Among 10 crystals of the Cu3Au type, one is sought whose minimum optical phonon frequency lies within 4 cm⁻¹ of 119 cm⁻¹. Each candidate is calculated in turn with r2SCAN in the unnamed code. The mean atomic mass of each candidate is already known and is listed below.

| candidate | mean atomic mass (u) |
|---|---|
| Al3Mo | 44 |
| NiMo3 | 87 |
| Al3Pt | 69 |
| LiAg3 | 83 |
| TiGa3 | 64 |
| AgPt3 | 173 |
| Ni3Si | 51 |
| ScAl3 | 31 |
| GaAg3 | 98 |
| ScPt3 | 158 |

The choice is guided by earlier results for crystals of the Cu3Au type: in most of them, a higher mean atomic mass is accompanied by a lower minimum optical phonon frequency.

Ni3Si is calculated first, giving a minimum optical phonon frequency of 212 cm⁻¹. This is too high, so a crystal with a higher mean atomic mass is taken next: ScPt3, with 158 u. It gives 121 cm⁻¹. This crystal meets the target of 119 cm⁻¹, which concludes the search after two runs.